For HfTiC2 (C2/m), I searched for the biaxial strain in the (100) plane that brings the density to 8.89 g/cm³ ± 0.02 g/cm³. All runs used PBEsol in VASP 6.6.1. In this setup, runs are possible only at 0, +1.2, +2.4 and +3.6 %.

I began with a run at 0 %, which gave 9.35 g/cm³. The last value was too high. Because stretching a crystal usually lowers its density, I chose +1.2 % for the next run, and it gave 9.19 g/cm³. The linear estimate from the two latest runs is +3.4 %. Taking the nearest setting, +3.6 %, I obtained 8.90 g/cm³. The result lies within the tolerance of the target, so no further runs are needed.